This search targets a maximum zone-centre phonon frequency without LO shift of 627 cm⁻¹, within 2 cm⁻¹, for GaAlN2 (P4/mmm). The variable is the biaxial strain in the (001) plane, and PBEsol calculations in Quantum ESPRESSO supply each value. Only the settings -1.6, -0.8, 0, +0.8 and +1.6 % enter the calculations, so the answer must come from among them.

We begin at 0 % and obtain 642 cm⁻¹.

The value lies above the target. One run alone does not reveal the direction, so we try +1.6 % next and obtain 662 cm⁻¹.

Since the last step points in the wrong direction, the search switches to -0.8 % on the other side. It gives 634 cm⁻¹.

A linear estimate places the target at about -1.40 %. Taking the nearest available setting, -1.6 %, we obtain 626 cm⁻¹.

This meets the target of 627 cm⁻¹ within the tolerance, so no further runs are needed.